**Which value of the biaxial strain in the (001) plane gives GeSnO4 (P2/c) the required density**

The task: find the biaxial strain in the (001) plane at which GeSnO4 (P2/c) has a density of 6.466 g/cm³, give or take 0.020 g/cm³. Each trial is a WC calculation run in SIESTA 5.4.2. Keep in mind that results can be obtained for -2, -1, 0, +1 and +2 % only, so those are the settings we can check.

The first run, at 0 %, gives 6.545 g/cm³. The current value is too high, and stretching a crystal usually lowers its density. Both together point to +2 % as the next setting. Running it gives 6.385 g/cm³. Drawing a straight line through the last two points, we expect the target near +1.0 %. We run the closest setting, +1 %, and get 6.463 g/cm³. This is within the tolerance, so the search ends here.